Finding the pressure that gives AlGa3O6 (Cm) the wanted density

Let's find, for AlGa3O6 (Cm), the pressure at which the density is 5.372 g/cm³, allowing 0.010 g/cm³ either way. The calculations are done with SevenNet-0+D3(BJ) in SevenNet 0.13.0. Before guessing, remember that the setting can only be 0, 2, 4 and 8 GPa, because those are the runs we are able to do.

At 0 GPa, the first calculation comes out at 5.269 g/cm³. With the value too low, and given that pressure raises the density, the next setting to try is 4 GPa. It gives 5.396 g/cm³. Since 0 GPa and 4 GPa fall on opposite sides of the target, 2 GPa, which sits between them, is next. It gives 5.334 g/cm³. Neither 2 GPa nor 4 GPa gets within the tolerance, even though 5.372 g/cm³ lies between their results and they are neighbouring settings. So no setting fits. 4 GPa is the nearer one at 5.396 g/cm³, and a straight-line estimate gives about 3.2 GPa.